The target is a mean nearest-neighbour distance of 2.604 Å for SiGe6Sn5 (P31m), within 0.002 Å, and the setting to be found is the biaxial strain in the (0001) plane. All runs use PET-OMat-S in UPET. Only the settings -1, 0, +1 and +2 % can be used for the calculations.

The search begins at 0 %. The result is 2.576 Å.

The value so far is too low. Since stretching a crystal usually moves its atoms apart, the next run moves to +1 %, which gives 2.590 Å.

Drawing a straight line through the last two results gives about +2.0 % for the target. The closest setting that can be run is +2 %. It gives 2.603 Å.

With this result inside the tolerance, the search for 2.604 Å is complete after three runs.